Finding the pressure that gives TiGeO3 (Amm2) its target band gap

At which pressure does the band gap of TiGeO3 (Amm2) hit 1.854 eV, within 0.010 eV? We find out by running PBE calculations in VASP 6.6.1. The choice is restricted to the settings we can actually run, which are 0, 4, 8 and 16 GPa.

First up is 0 GPa, giving 2.064 eV. Too high at the very first setting, which was already at the edge of the range. So the search can only continue on one side, and 8 GPa is the next stop. It returns 1.860 eV. That result is within the tolerance, which wraps up the search after two runs.